To find the crystal among 15 crystals that contain tin whose density is 8.82 g/cm³, within 0.20 g/cm³, the candidates were calculated one by one with GPAW at the PBE level. The mean atomic mass of every candidate is already known and is listed in the table below.

\begin{tabular}{lrr}
\hline
candidate & structure & mean atomic mass (u) \\
\hline
Si3Ge4Sn & P3m1 & 62 \\
Si3Sn2C5 & P3m1 & 38 \\
SnPb & I-4m2 & 163 \\
Rb2SnF6 & P-3m1 & 45 \\
InSn4 & Ccce & 118 \\
CdCu2SnTe4 & I-42m & 109 \\
Cd3SnSe2S2 & P3m1 & 85 \\
SrSn2PbO6 & Amm2 & 63 \\
SnPb4Te2SeS2 & Imm2 & 135 \\
BaNi2GeSn & I4mm & 89 \\
InCo3SnS2 & R-3m & 68 \\
Si6GeSn2C7 & Imm2 & 35 \\
Cu2AgSn & P2\_1/m & 88 \\
Mo6SnAs & Pm-3 & 96 \\
SiSn & Cm & 73 \\
\hline
\end{tabular}

For crystals that contain tin, earlier results indicate that a higher mean atomic mass usually goes together with a higher density. This helped in deciding which candidate to try. Starting with BaNi2GeSn, the density comes out as 6.66 g/cm³. As this is too low, a crystal with a higher mean atomic mass was needed, so SnPb4Te2SeS2 (mean atomic mass of 135 u) came next and gave 7.27 g/cm³. The value is below the target, so the search moves to a candidate with a higher mean atomic mass. This is SnPb, whose mean atomic mass is 163 u, and it gives 8.83 g/cm³. This value is sufficiently close to the target, so this crystal is the one the search was aiming for.